# GaAlN2 (P3m1): finding the biaxial strain in the (0001) plane that gives the wanted band gap

At what biaxial strain in the (0001) plane does the band gap of GaAlN2 (P3m1) reach 2.599 eV, within 0.005 eV? We answer this with PBEsol calculations in VASP. Only a fixed set of settings can be run: -1.6, -0.8, 0, +0.8 and +1.6 %.

The first try is at 0 %, and it gives 2.578 eV. That is too low. One run does not tell us which way to go, so we try a second setting, +1.6 %. It gives 2.507 eV. From the last two runs, a linear estimate puts the target at about -0.47 %. We take -0.8 %, the closest available. It gives 2.599 eV. This is close enough to the target of 2.599 eV, and we stop after three runs.